The mean nearest-neighbour distance across crystals of space group P4/mmm and the search for a desired value

Which of 12 crystals of space group P4/mmm attains a mean nearest-neighbour distance of 2.440 Å, within a tolerance of 0.040 Å? Candidates are calculated in turn, at the r2SCAN level in VASP 6.6.1. Each candidate's mean atomic mass is known from the outset and appears in the table that follows.

| candidate | mean atomic mass (u) |
|---|---|
| MgZnS2 | 38 |
| ZnCdO2 | 52 |
| In2Ag3Sn | 112 |
| SrLuFe2O5 | 50 |
| LiInO2 | 38 |
| BaCaF4 | 42 |
| TiAl5CoW | 53 |
| CaHfAl2O6 | 37 |
| NaLaBiI | 124 |
| InCu | 89 |
| Fe4Co5Ni | 58 |
| AlCuPt2 | 120 |

In earlier results for crystals of space group P4/mmm, the mean atomic masses and mean nearest-neighbour distances have mostly risen together, a higher mean atomic mass usually meaning a larger mean nearest-neighbour distance. The selection follows this pattern.

For LiInO2, the first crystal calculated, the mean nearest-neighbour distance is 2.000 Å. To raise the result, a candidate with a higher mean atomic mass is needed, and InCu (89 u) is calculated next, giving 2.832 Å. A linear estimate places the target at a mean atomic mass of about 65 u, and the remaining candidate nearest to it is Fe4Co5Ni, whose mean atomic mass is 58 u. Its result is 2.432 Å. This is the crystal that was sought, and the search ends after three runs.